This search seeks the biaxial strain in the (010) plane for which WMo2Si6 (C222) has an in-plane stress of 3.372 GPa, with a tolerance of 0.300 GPa. Each run is a SevenNet-0 calculation performed in SevenNet. Within this study, a crystal can be evaluated at -1.5, -0.75, +0.75 and +1.5 % only.

Starting at −0.75 %, one obtains −1.588 GPa.

So far the value is too low. It is known that more stretching needs more tensile stress. The search therefore moves to +1.5 %, and the result is 3.184 GPa. This value satisfies the tolerance, and the search therefore ends.